### Finding the biaxial strain in the (100) plane that gives Ga3InN4 (Cm) a chosen mean nearest-neighbour distance

Using LDA in VASP, we search for the biaxial strain in the (100) plane at which the mean nearest-neighbour distance of Ga3InN4 (Cm) comes to 1.959 Å, allowing a deviation of 0.002 Å. The calculations cover only the settings -3, -1.5, 0, +1.5 and +3 %.

The first run, at 0 %, gives 1.951 Å. The value so far is too low. Since stretching a crystal usually moves its atoms apart, the next run moves to +3 %, which gives 1.968 Å. Drawing a straight line through the last two results, we expect the target at about +1.4 %. The nearest setting we can use is +1.5 %, which yields 1.960 Å. That meets the target: at +1.5 % the value is 1.960 Å, after three runs.